### Adjustment of strain along [100] under uniaxial stress to reach a target volume per atom in Na2BiSbO4 (C2)

The search concerns Na2BiSbO4 (C2) and asks which strain along [100] under uniaxial stress brings its volume per atom to 15.22 Å³, within 0.01 Å³. The answer is obtained from PBEsol calculations in the unnamed plane-wave code. Calculations are available only at 0, +0.75, +1.5 and +2.25 %.

The first run, at 0 %, gives 15.17 Å³. So far the result is too low. It is known that stretching a crystal usually gives it more volume. The search therefore moves to +1.5 %, and the result there is 15.27 Å³. A straight line through the last two runs reaches the target at about +0.75 %. The nearest available setting lies at +0.75 %, where the result is 15.22 Å³. The result meets the target of 15.22 Å³ within the tolerance, so the search stops after three runs.